Among 12 crystals that contain scandium, we want one whose Young's modulus comes to 299 GPa, within 8 GPa. The calculations use PET-OMat-S in UPET 0.3.1, one candidate at a time.

Before we start, it helps to look at the formation energy of each candidate. These values come from earlier calculations:

| candidate | structure | formation energy (eV/atom) |
|---|---|---|
| Y3Sc2InN6 | P3m1 | -1.472 |
| La2Sc2InN5 | C2/m | -1.183 |
| Sc5GaN6 | P-62m | -1.576 |
| Mg2ScTa | Pmm2 | 0.249 |
| YSc2Al2N5 | C2/m | -1.498 |
| Sc2Ga3InN6 | P31m | -0.750 |
| Sc3AlN4 | Pmmm | -1.712 |
| Sc2InN3 | P-3m1 | -1.201 |
| ScHfNi4 | F-43m | -0.502 |
| Sc3Al2InN6 | P31m | -1.298 |
| Sc3AlN4 | Cmmm | -1.714 |
| YSc2AlN4 | C2/m | -1.589 |

Earlier results for crystals that contain scandium show that those with a higher formation energy mostly have a lower Young's modulus. We use this to guide our choice.

For La2Sc2InN5, the first one we try, the Young's modulus is 179 GPa.

That is too low, so next we try a crystal with a lower formation energy: Sc3AlN4 (Pmmm), whose formation energy is -1.712 eV/atom. It gives 360 GPa.

If we draw a straight line through the last two results, the target falls at a formation energy of about -1.534 eV/atom. The closest remaining candidate is YSc2Al2N5 (-1.498 eV/atom), which gives 289 GPa.

Following a straight line through the two latest results, we want a formation energy near -1.528 eV/atom. Sc5GaN6, with -1.576 eV/atom, is the closest one left. It gives 189 GPa.

This time the rule of thumb did not work: the result for Sc5GaN6 moved away from the target. Other things besides the formation energy matter, and the search goes on. We are below the target, which points to a lower formation energy. The next candidate is YSc2AlN4, with a formation energy of -1.589 eV/atom, and it gives 298 GPa.

We have found our crystal, so the search is finished.